Selecting from crystals of space group Pm by shear modulus

We search 13 crystals of space group Pm for one with a shear modulus of 27.4 GPa (to within 3.0 GPa), calculating candidates one by one with PET-MAD-S 1.6 in UPET 0.3.1. From earlier calculations, the candidates have the following values of mean nearest-neighbour distance.

| candidate | mean nearest-neighbour distance (Å) |
|---|---|
| Si7SnC8 | 1.896 |
| TiNb5W2C4 | 2.148 |
| GaAl3As4 | 2.456 |
| Ga2In2As3N | 2.300 |
| TiSi2Ge3N8 | 1.780 |
| Al3Ga2In5Sb6As4 | 2.618 |
| Al2Ga2PN3 | 1.982 |
| Cu4BiAsP2S4 | 2.241 |
| Al5Ga3Sb4As4 | 2.526 |
| Al4Ga4SbP7 | 2.377 |
| Ti2PtMoSi4 | 2.466 |
| AlGa5As3N3 | 2.120 |
| Zn3Cd3Te4Se2 | 2.610 |

Among crystals of space group Pm, a larger mean nearest-neighbour distance has mostly gone with a lower shear modulus in earlier results. We use this to pick candidates. Ti2PtMoSi4 comes first, and its shear modulus is 55.1 GPa. The result is above the target. Next is Al3Ga2In5Sb6As4, with a larger mean nearest-neighbour distance of 2.618 Å, giving 25.9 GPa. This crystal is the one we were looking for, and the search ends here after two runs.